At which pressure does the change in volume per atom of AlGa3O6 (Cm) come to -3.852 %, within 0.200 %? Calculations with PET-OMAD-S+D3(BJ) in UPET give the answer. Calculations are available only at the following settings: 2.5, 5, 7.5 and 10 GPa.

The search begins with a run at 10 GPa. The result is -5.202 %. The first run was made at an extreme setting, and the result was below the target. Only one side of the range is left to try. With 5 GPa the value is -2.674 %. A linear estimate from the last two runs puts the target near 7.3 GPa. We use the closest available setting, 7.5 GPa, and get -3.926 %. Since this is within the tolerance, the search is complete.